Among 9 crystals of space group F-43m, the task is to identify a crystal whose density of states near the Fermi level equals 1.2 states/eV per atom within 0.1 states/eV per atom. Each candidate in turn is calculated with vdW-DF-cx in SIESTA. The crystal structures used here had been relaxed beforehand with PBEsol. The mean atomic mass of every candidate is already known and is listed in the following table.

\begin{tabular}{lr}
\hline
candidate & mean atomic mass (u) \\
\hline
KLaNbRuO6 & 47 \\
KLaRuSnO6 & 49 \\
LaCdCuAu & 128 \\
KLaZrRuO6 & 47 \\
CoNiCuRu & 71 \\
Mn2CoGe & 60 \\
KLaHfRuO6 & 55 \\
SrCaFeBiO6 & 49 \\
NiCuIrRu & 104 \\
\hline
\end{tabular}

The choice was guided by a trend seen in earlier results for crystals of space group F-43m, namely that a higher mean atomic mass mostly comes with a higher density of states near the Fermi level.

As a starting point, KLaZrRuO6 is calculated, giving a density of states near the Fermi level of 0.3 states/eV per atom. The value falls short of the target, and the search therefore moves to a higher mean atomic mass. For NiCuIrRu, with a mean atomic mass of 104 u, the result is 1.2 states/eV per atom. This crystal therefore meets the target of 1.2 states/eV per atom, and no further candidates need to be examined.